**A survey of crystals that contain barium for a chosen bulk modulus**

Calculations with CP2K 2026.2 at the optB88-vdW level are applied to 12 crystals that contain barium, one at a time, to find a crystal whose bulk modulus is 171.0 GPa within 5.0 GPa. The table below lists the mean nearest-neighbour distance of each candidate, taken from earlier calculations.

| candidate | structure | mean nearest-neighbour distance (Å) |
|---|---|---|
| Ba3SrBiSb | Imm2 | 3.58 |
| Ba2TiO4 | I4/mmm | 2.23 |
| BaZrS3 | P3m1 | 2.70 |
| BaSnO2 | P4mm | 2.37 |
| BaTiS3 | P3m1 | 2.60 |
| Ba3SrBiSb | Pmmm | 3.59 |
| Ba2ZrO4 | I4/mmm | 2.28 |
| Ba3SrSb2 | Immm | 3.56 |
| BaTiO3 | cubic perovskite | 2.18 |
| Ba2HfO4 | I4/mmm | 2.27 |
| BaIBr | P3m1 | 3.32 |
| Ba2TiSnO6 | Fm-3m | 2.19 |

Since earlier results for crystals that contain barium show that those with a larger mean nearest-neighbour distance mostly have a lower bulk modulus, the mean nearest-neighbour distance of each candidate offered a guide to where its bulk modulus would lie.

The first candidate is BaTiS3, whose bulk modulus comes out as 62.0 GPa. The value lies below the target, which points to a candidate whose mean nearest-neighbour distance is smaller. For BaTiO3, with 2.18 Å, the result is 169.4 GPa. This value matches the target of 171.0 GPa within the tolerance, so this crystal is the one sought.